Finding the strain along [001] under uniaxial stress at which CoNiSi2 (P2_1) reaches a target volume per atom

Calculations at the PET-MAD-S 1.6 level in UPET were used to locate the strain along [001] under uniaxial stress at which CoNiSi2 (P2_1) attains a volume per atom of 10.84 Å³, to within 0.01 Å³. Runs can be carried out only at 0, +1, +2 and +3 %, with no intermediate settings.

A first calculation at 0 % gives a value of 10.73 Å³. It is known that stretching a crystal usually gives it more volume. As the value reached so far is too low, the search moves to the side this points to, where +2 % gives 10.80 Å³. From a straight line through the last two points, the target should lie at roughly +3.1 %. The run at +3 %, the nearest setting available, yields 10.84 Å³. This agrees with the target of 10.84 Å³ within the tolerance, and the search therefore ends here.